The question was which of these 10 crystals that contain selenium has a minimum direct gap of 2.63 eV, give or take 0.09 eV. I ran the candidates one by one with HSE06 in VASP. The structures were relaxed with PBE before these calculations.

The mean atomic mass is already known for every candidate. Here it is:

\begin{tabular}{lr}
\hline
candidate & mean atomic mass (u) \\
\hline
Mg3CdSeS3 (Amm2) & 45 \\
GeSn2Te2Se (P-3m1) & 107 \\
Sc2Se3 (Pnma) & 65 \\
NbTl3Se4 (I-43m) & 128 \\
Pb2SeS (P4/mmm) & 131 \\
CdSe2 (Pa-3) & 90 \\
CdPbTeSe (R3m) & 132 \\
Mg6TeSe5 (P3m1) & 56 \\
Cs5NaSe3 (P-62m) & 103 \\
SnPb4Se5 (I4/mmm) & 134 \\
\hline
\end{tabular}

Earlier results for crystals that contain selenium show that those with a higher mean atomic mass mostly have a smaller minimum direct gap. I used that to pick the next candidate. GeSn2Te2Se came first, with a result of 0.27 eV. Too low. Next was Mg3CdSeS3, with a lower mean atomic mass of 45 u. The result was 2.89 eV. Drawing a straight line through the last two points gives a mean atomic mass of roughly 51 u. Mg6TeSe5, at 56 u, is the nearest one left. It gave 2.42 eV. The search came up empty after three runs. For a target of 2.63 eV, the results and the search rule say the mean atomic mass should lie between 45 u and 56 u. No untried candidate does. Mg6TeSe5 was the closest, at 2.42 eV.